We seek the strain along [1-100] under uniaxial stress at which MoP (WC type) has a mean nearest-neighbour distance of 2.4189 Å, within 0.0006 Å. The answer comes from LDA calculations in CP2K. The available settings are -1.5, -0.75, 0, +0.75 and +1.5 %. No others can be used.

A first run at 0 % gives 2.4285 Å. The current result is too high. Because stretching a crystal usually moves its atoms apart, the search turned to -1.5 %, which gave 2.4192 Å. The search ends here. The setting -1.5 % gives 2.4192 Å, which meets the target.